For ZnO (zinc blende), I need the pressure that brings the minimum direct gap to 2.55 eV, within 0.01 eV. The runs use HSE06@PBE in GPAW. Before computing the values, I relaxed the structures with PBEsol. Runs are possible at 0, 5, 10 and 15 GPa only.

The first run, at 0 GPa, gives 2.46 eV. Since the first run sat at an extreme setting and gave too low a value, only one direction is left to search. The next run used 10 GPa. It gave 2.61 eV. The last two points, joined by a straight line, put the target near 6.0 GPa. Closest available: 5 GPa. It gives 2.54 eV. That meets the target of 2.55 eV, and I end the search.